At which biaxial strain in the (0001) plane does the mean nearest-neighbour distance of CuPt (R-3m) reach 2.641 Å, within 0.001 Å? We answer this with r2SCAN calculations in VASP. Runs can be carried out at -1, -0.5, 0, +0.5 and +1 % but not in between or beyond these settings.

A first calculation at 0 % yields 2.644 Å. Since the result is too high and the direction is not yet known, a second run at +0.5 % is needed. It yields 2.641 Å. With the result inside the tolerance around the target of 2.641 Å, the search is complete.